The mean nearest-neighbour distance of Hf (hcp) as the thickness of a film with (11-20) faces is varied

Using PBE in VASP, we searched for the thickness of a film with (11-20) faces at which Hf (hcp) has a mean nearest-neighbour distance of 3.026 Å, within 0.003 Å. Only 4.8, 6.4, 8 and 9.6 Å are available as settings for the runs.

The first run, at 6.4 Å, gives 3.014 Å. Since the result is too low, we tried 8 Å to see the trend. It gives 3.017 Å. The step was in the right direction but too short. A run at 9.6 Å gives 3.027 Å. This lies within the tolerance, which ends the search after three runs.